To find out which biaxial strain in the (0001) plane brought the band gap of AlBiO3 (R3m) to 3.13 eV (within 0.01 eV), I did a series of calculations in VASP 6.6.1 with r2SCAN. Only the settings -2.4, -1.2, 0, +1.2 and +2.4 % were available for runs, so I could not check anything in between.

I started at +1.2 %, which gave 3.11 eV. Too low, and one point was not enough to know the direction. A second run at −1.2 % gave 3.16 eV. The last two runs, joined by a straight line, pointed to about +0.2 %. The closest setting I could use was 0 %, and it gave 3.13 eV. Since that was close enough to 3.13 eV, no further runs were needed.

Below is the full list of runs, in the same order as they were made.

\begin{tabular}{lr}
\hline
strain (\%) & band gap (eV) \\
\hline
1.2 & 3.11 \\
-1.2 & 3.16 \\
0 & 3.13 \\
\hline
\end{tabular}